At which biaxial strain in the (001) plane does the density of ZrHf2C3 (Cmcm) equal 10.958 g/cm³, within 0.020 g/cm³? The question is answered by PET-OMat-S calculations in UPET 0.3.1. No settings other than -2.4, -1.6, -0.8 and 0 % are accessible to calculation.

The first run, at 0 %, gives 10.548 g/cm³. At this stage the result was too low. It is known that stretching a crystal usually lowers its density. Accordingly, the search moved to -0.8 %, where the calculated value was 10.681 g/cm³. A linear estimate from the last two runs places the target near -2.47 %. The closest available setting is -2.4 %, which gives 10.959 g/cm³. As this is within the tolerance of the target value, no further runs were made. The search required three runs.

All calculations described above are summarized below in chronological order.

| strain (%) | density (g/cm³) |
|---|---|
| 0 | 10.548 |
| -0.8 | 10.681 |
| -2.4 | 10.959 |